**A worked example: the transverse strain of B2AsN (P-4m2) as a function of the strain along [001] under uniaxial stress**

Using r2SCAN+rVV10 in VASP, we will search for the strain along [001] under uniaxial stress at which the transverse strain of B2AsN (P-4m2) comes to -0.253 %, allowing a deviation of 0.030 %. Before you choose, check which settings are available. The calculations exist only for -1.6, -0.8, +0.8 and +1.6 %.

The first calculation, at -1.6 %, gives 0.351 %. So far the value is too high. Since a crystal that is stretched in one direction usually shrinks across it, the next setting should lie on the side this points to, so we try +0.8 %. It gives -0.162 %. Next, we draw a straight line through the last two points. It meets the target near +1.23 %, so we run at +1.6 %, the closest setting, and get -0.313 %. At the end we have to accept that no setting fits. The target, -0.253 %, falls between the results for the neighbouring settings +0.8 % and +1.6 %, and neither is within the tolerance. Closest is +1.6 %, at -0.313 %. If we join the two results with a straight line, it crosses the target at about +1.28 %.